Searching among films that contain vanadium for a target density of states near the Fermi level

Which of 14 films that contain vanadium has a density of states near the Fermi level of 0.40 states/eV per atom, within 0.03 states/eV per atom? To find out, the density of states near the Fermi level was calculated for one candidate after another with PBE in the unnamed code. The table below lists the mean nearest-neighbour distance of each candidate, taken from earlier calculations.

\begin{tabular}{lrrr}
\hline
candidate & crystal structure & film & mean nearest-neighbour distance (Å) \\
\hline
Ta3V2WC6(11-20) & – & 9 Å, W at the surface & 2.11 \\
VPt3(111) & Cu3Au type & 9.1 Å & 2.63 \\
Sc2VN3(10-10) & P-3m1 & 8.0 Å & 2.04 \\
TiVO4(100) & I-4m2 & 7.5 Å & 1.83 \\
TiVSi4(010) & Amm2 & 5.2 Å & 2.48 \\
VFeB2(010) & Amm2 & 6.0 Å & 1.93 \\
LiLaVO4(100) & P4/nmm & 5.7 Å & 1.98 \\
VO2(100) & P4\_2/mnm & 11.5 Å & 1.85 \\
VSiGe(110) & F222 & 4.1 Å & 2.43 \\
HfNb2VC4(11-20) & R3m & 4.7 Å & 2.12 \\
TiV3O8(001) & Immm & 9.8 Å & 1.87 \\
VNi3(100) & I4/mmm & 7.1 Å & 2.42 \\
VRuN(100) & I-4m2 & 4.0 Å & 1.98 \\
Hf3V3Se4O8(110) & – & 7 Å, Se at the surface & 2.05 \\
\hline
\end{tabular}

The choice of candidates was guided by earlier results for films that contain vanadium, in which a larger mean nearest-neighbour distance is mostly accompanied by a higher density of states near the Fermi level.

First, VPt3(111) was calculated, and the result is 1.19 states/eV per atom.

Since the result is too high, I moved to LiLaVO4(100), whose mean nearest-neighbour distance is smaller at 1.98 Å, and this gives 0.20 states/eV per atom.

The last two results give a linear estimate of about 2.11 Å for the mean nearest-neighbour distance. Among those left, Ta3V2WC6(11-20) comes nearest at 2.11 Å, and its result is 0.45 states/eV per atom.

A linear estimate based on the last two results suggests a mean nearest-neighbour distance of about 2.08 Å. Of the remaining crystals, Hf3V3Se4O8(110) (2.05 Å) lies nearest to this, and its result is 0.40 states/eV per atom.

The result is within the tolerance of the target, which means this is the crystal being looked for. The search took four runs.